## Screening films with (100) faces for a target work function

To find which of 8 films with (100) faces has a work function of 4.051 eV within 0.060 eV, I calculated the work function for one candidate at a time with WC in SIESTA.

From earlier calculations we already know the mean nearest-neighbour distance of each candidate:

```
candidate          crystal structure                     film  mean nearest-neighbour distance (Å)
In5Bi3Sb2(100)                     –  12 Å, Sb at the surface                                3.079
Cu3Sn(100)                      Pmmn                    8.5 Å                                2.608
Zn3Hg3Br2F10(100)                  –  10 Å, Br at the surface                                2.117
Nb5Re2Mo3(100)                     –   8 Å, Re at the surface                                2.654
WO2(100)                      rutile                    5.0 Å                                1.943
Ag3Sn(100)                         –   7 Å, Ag at the surface                                2.917
PdS2(100)                       Pbca                    8.3 Å                                2.159
NiSi2P3(100)                    Imm2                    3.5 Å                                2.238
```

A rule of thumb from earlier work on films with (100) faces: where the mean nearest-neighbour distance is larger, the work function is mostly smaller. This guides the choice here.

First up is Ag3Sn(100), with a work function of 4.445 eV. That is too high, so the next candidate should have a larger mean nearest-neighbour distance: In5Bi3Sb2(100), with 3.079 Å. It gives 4.056 eV. So this crystal is the one, found after two runs.